Among 14 crystals of space group Pm-3m that contain fluorine, I searched for one with a refractive index within 0.01 of 1.76, calculating the candidates one at a time with PBEsol in VASP.

The following table shows, for every candidate, the band gap known from earlier calculations.

| candidate | band gap (eV) |
|---|---|
| K4ClF3 | 5.46 |
| K4IF3 | 4.52 |
| K4Cl3F | 4.85 |
| CdPb3F8 | 4.10 |
| Mg3CdF8 | 4.58 |
| Na4H3F | 3.66 |
| Sr3PbF8 | 5.14 |
| K4H3F | 3.25 |
| Cd3PbF8 | 2.70 |
| CaPb3F8 | 4.43 |
| K4BrF3 | 5.04 |
| CaMg3F8 | 6.18 |
| Ba3SrF8 | 6.52 |
| K4HF3 | 4.08 |

I relied on a trend seen in earlier results for crystals of space group Pm-3m that contain fluorine: where the band gap is larger, the refractive index mostly falls. A first run for K4IF3 gives 1.48. Since the result is too low, the next candidate has a smaller band gap. I chose Cd3PbF8 (2.70 eV), which gives 1.77. This crystal meets the target of 1.76, and I ended the search here.